### Finding a target uniaxial stress for MnNi2Pt (Pmmm) by varying the strain along [001] under uniaxial stress

Our question is simple to state: what strain along [001] under uniaxial stress brings the uniaxial stress of MnNi2Pt (Pmmm) to −1.264 GPa, to within 0.200 GPa? Calculations with PBE in Quantum ESPRESSO will tell us. Runs are available at -1, -0.5, +0.5 and +1 % and at no other settings.

Starting at +1 %, the calculation returns 2.034 GPa. Our current value is too high. Because more stretching needs more tensile stress, the next run uses +0.5 %, and the result is 1.062 GPa. The straight line through our last two points crosses the target near −0.70 %. Running at −0.5 %, the closest setting, gives −1.145 GPa. We are now close enough to the target of −1.264 GPa, and the search is complete after three runs.